Finding the pressure that gives W2Te2SeS (P3m1) a wanted band gap

Question: what pressure gives W2Te2SeS (P3m1) a band gap of 0.68 eV, within 0.01 eV? Runs at several settings with r2SCAN+rVV10 in VASP answer it. The available settings are 0, 0.5, 1 and 2 GPa. Runs at other values are not possible.

At 0 GPa the result is 0.79 eV. Next run: 1 GPa, which gives 0.73 eV. It was chosen because the first run used a setting at one end of the range and gave too high a value, so all remaining candidates lie on one side. A straight line through the last two runs reaches the target at about 1.83 GPa. The nearest available setting is 2 GPa, which gives 0.68 eV. With this, the target 0.68 eV is met within the tolerance. The search is complete.